**Finding the strain along [001] under uniaxial stress that gives MgZn2O3 (Imm2) the wanted uniaxial stress**

The aim is to locate the strain along [001] under uniaxial stress for which MgZn2O3 (Imm2) has a uniaxial stress of 0.9 GPa, accurate to 0.1 GPa, and LAMMPS 22 Jul 2025 calculations at the rigid-ion Morse level serve this purpose. Only the settings -2.4, -1.2, +1.2 and +2.4 % are accessible to the calculations, which restricts the comparison to these points.

The first run, at −2.4 %, gives −0.8 GPa. The result so far was too low, and since more stretching needs more tensile stress, the next run used +1.2 %, which gave 0.5 GPa.

A straight line through the last two runs reaches the target at about +2.3 %, and the nearest available setting, +2.4 %, gives 1.1 GPa. The search thus closed without success. Between the adjacent settings +1.2 % and +2.4 % the result passes through the target of 0.9 GPa, yet neither of them lies within the tolerance. The nearer is +2.4 %, which gives 1.1 GPa, and linear interpolation between the two results points to a setting of about +2.0 %.